We are looking for a formation energy of -1.399 eV/atom, within 0.090 eV/atom, among 9 crystals that contain hafnium. The formation energy is calculated for one crystal at a time, with PBEsol in VASP 6.6.1.

For each candidate, the volume per atom is known from earlier calculations and is shown in the table.

```
candidate    structure  volume per atom (Å³)
HfSi3O8           Pmmm                 9.105
HfTi3O8          I-42m                10.019
HfTi2O6         I4/mmm                 9.621
Hf2SiN3           C2/m                10.299
HfCrN2           P-6m2                 9.765
Hf3Co3Si2Ge        P-6                14.204
Zr3Hf2Pb         P-6m2                22.682
HfGeO4            C2/m                12.684
HfTaIr6          Fm-3m                14.849
```

Among crystals that contain hafnium, a larger volume per atom has mostly gone with a higher formation energy in earlier results, which tells us where to look.

1. As a first try we take HfTi2O6. The calculated formation energy is -3.121 eV/atom.
2. This is too low, so a crystal with a larger volume per atom is chosen next: Hf3Co3Si2Ge, with a volume per atom of 14.204 Å³. It gives -0.818 eV/atom.
3. The last two results define a straight line that meets the target at a volume per atom of around 13.048 Å³. The nearest remaining crystal is HfGeO4 (12.684 Å³), which gives -2.628 eV/atom.

The search ends without finding a suitable crystal. By our rule and the values computed so far, the volume per atom should lie between 12.684 Å³ and 14.204 Å³, yet none of the remaining candidates falls there. The closest result was for Hf3Co3Si2Ge, which gave -0.818 eV/atom.